The aim was to find the pressure at which the density of states near the Fermi level of MgCu2SnS4 (P-3m1) reached 0.471 states/eV per atom, within 0.009 states/eV per atom. Calculations with PBE in VASP were used to answer this. Only the settings 0, 2, 4 and 6 GPa were available for the runs.

The first run, at 0 GPa, gave 0.642 states/eV per atom. A value that was too high came from the first run, which had used the setting at the end of the range. The search therefore continued with 2 GPa on the only side left, and this run gave 0.560 states/eV per atom. From the last two runs, a linear estimate placed the target near 4.2 GPa. The nearest available setting, 4 GPa, gave 0.505 states/eV per atom. A linear estimate from the last two runs put the target at about 5.2 GPa, so the next run was made at the nearest available setting, 6 GPa. It gave 0.468 states/eV per atom. This was within the tolerance of the target, and the search ended after four runs.